## Search for the biaxial strain in the (100) plane that gives VCoO4 (Cmmm) the wanted density

The aim is to find the biaxial strain in the (100) plane at which VCoO4 (Cmmm) has a density of 5.21 g/cm³ (within 0.02 g/cm³), using r2SCAN calculations carried out with VASP. Runs are restricted to -2, -1, 0, +1 and +2 %.

A value of 5.39 g/cm³ is obtained in the first run, at −1 %. So far the result is too high, and stretching a crystal usually lowers its density. The search therefore moves to 0 %, where the value is 5.30 g/cm³. Joining the last two runs by a straight line gives an estimate of about +1.0 %, and the closest setting that can be used, +1 %, gives 5.21 g/cm³. This lies within the tolerance, so the search ends here.